Which of 11 crystals that contain titanium has a formation energy of -0.9595 eV/atom, within 0.1000 eV/atom? We calculate the formation energy with r2SCAN in the unnamed plane-wave code, one candidate at a time.

For each candidate, the mean nearest-neighbour distance is already known from previous calculations. The table collects these values.

| candidate | mean nearest-neighbour distance (Å) |
|---|---|
| BaTi2PbO6 (Pmm2) | 2.03 |
| TiWO5 (I4mm) | 1.84 |
| TiTa3Si2 (Fmm2) | 2.59 |
| Ti3C2 (R-3m) | 2.10 |
| TiCu (P3m1) | 2.60 |
| HfTiMo2Si8 (Pm) | 2.49 |
| Ti3CN2 (P-3m1) | 2.12 |
| YTiGe (P4/nmm) | 2.82 |
| Mg2TiSnO6 (Pmm2) | 1.93 |
| BaSrZrTiO6 (Pm) | 2.12 |
| Ti2GeC (P6_3/mmc) | 2.27 |

For crystals that contain titanium, previous results indicate that mean nearest-neighbour distance and formation energy mostly rise together, so that a larger mean nearest-neighbour distance points to a higher formation energy. This serves as a guide in the search.

We begin with TiWO5, which gives -2.5602 eV/atom.

We are below the target and move to Ti2GeC, whose mean nearest-neighbour distance of 2.27 Å is larger. This gives -0.9252 eV/atom.

Here the result agrees with the target of -0.9595 eV/atom, which identifies this crystal as the one sought.